To identify which of 10 films with (100) faces has an ionisation energy of 5.8 eV within 0.1 eV, we calculate the candidates one at a time with PBEsol in Quantum ESPRESSO 7.5.

Earlier calculations report the band gap of all candidates, and the table below summarises these values.

```
candidate,crystal structure,film,band gap (eV)
MgCd4Te3Se2(100),I-4m2,4.5 Å,1.83
MgZnHg3Te5(100),Imm2,6.8 Å,0.97
Sc5InN6(100),C2/m,9.5 Å,0.54
SiGeSn(100),C2/m,"6.2 Å, H-capped",0.99
TaAlO4(100),C2/m,17.4 Å,3.76
Zn5Te4Se(100),Imm2,6.4 Å,1.50
Y2Sc3N5(100),C2/m,9.5 Å,0.30
Na3VO4(100),I-42m,12.5 Å,2.50
In5Sb3P2(100),Imm2,6.6 Å,0.28
Ba2PbAs2(100),Cmc2_1,8.9 Å,0.79
```

Earlier results for films with (100) faces show that those with a larger band gap mostly have a higher ionisation energy, and this trend guides the choice among the candidates.

A first calculation for Y2Sc3N5(100) gives 3.1 eV. Being below the target, this points to a crystal with a larger band gap, and Na3VO4(100), at 2.50 eV, yields 5.4 eV. This is too low, so we turn to a crystal with a larger band gap: TaAlO4(100), with 3.76 eV, gives 7.6 eV. Search terminated without result. From the results so far and the search rule, the sought crystal should have a band gap between 2.50 eV and 3.76 eV. None of the untried candidates falls in this interval. Closest value obtained: 5.4 eV, for Na3VO4(100).